Screening of point defects in crystals that contain germanium by maximum gap near the Fermi level

The aim was to find which of 8 point defects in crystals that contain germanium had a maximum gap near the Fermi level of 0.348 eV, within 0.040 eV. The maximum gap near the Fermi level was calculated with PBE in GPAW 26.7.0 for one candidate at a time.

Previously calculated values of the change in volume per atom for the candidates were as follows.

| candidate | crystal structure | defect | change in volume (%) |
|---|---|---|---|
| Hf2SiGeO8 | I-4 | In-doped, cell of 24 atoms | 1.80 |
| Ge2SnTeSe2 | P3m1 | 12.5% P | -2.12 |
| Si3Ge5 | P3m1 | B-doped, cell of 32 atoms | -2.67 |
| Si3Ge3N8 | P-6 | Ce-doped, cell of 28 atoms | 6.53 |
| SiGe3 | R3m | Al-doped, cell of 28 atoms | 0.27 |
| Ge | P4_32_12 | B-doped, cell of 24 atoms | -3.55 |
| SiGe | zinc blende | 12.5% Ga | 1.11 |
| Si7Ge | P-43m | 12.5% Ga | 0.09 |

Earlier results for point defects in crystals that contain germanium showed that those with a larger change in volume per atom mostly had a larger maximum gap near the Fermi level, and this guided the choice of candidates.

The first candidate was Ge2SnTeSe2 with 12.5% P, whose maximum gap near the Fermi level came out as 0.254 eV. The value lay below the target, so the search moved to a larger change in volume per atom. For Si7Ge with 12.5% Ga, with 0.09 %, the calculation gave 0.382 eV. The value agreed with the target of 0.348 eV, so this crystal was taken as the one sought.